Density of Co5Ir (Amm2) as a function of biaxial strain in the (100) plane

Which biaxial strain in the (100) plane gives Co5Ir (Amm2) a density of 11.344 g/cm³, within 0.030 g/cm³? Runs with PBE in VASP settle it. The search is limited to -2, -1, 0, +1 and +2 %, as runs at other settings are not possible.

First run: -2 %, result 11.969 g/cm³. The value so far is too high. Since stretching a crystal usually lowers its density, the next setting is 0 %. It gives 11.640 g/cm³. A straight line through the last two runs reaches the target at about +1.8 %. The nearest available setting is +2 %, which gives 11.340 g/cm³. Close enough to the target. Search finished after three runs.

The runs, in the order in which they were carried out, are as follows.

```
strain (%)  density (g/cm³)
-2                   11.969
0                    11.640
2                    11.340
```